We want to find the pressure at which the lattice parameter a of ZrHfO4 (P-4m2) reaches 3.5407 Å, within 0.0030 Å. To answer this, we run r2SCAN calculations in VASP. Only the following settings can be computed: 0, 3, 6, 9 and 12 GPa.

At 0 GPa, the first calculation yields 3.5812 Å. We know that pressure usually shortens the lattice parameters. With the current value too high, this points to 3 GPa as the next setting, and the run there gives 3.5677 Å. A linear estimate from the last two runs points to about 9.0 GPa. The nearest setting we can use is 9 GPa, and it gives 3.5428 Å. That lies close enough to the target of 3.5407 Å, and the search is complete after three runs.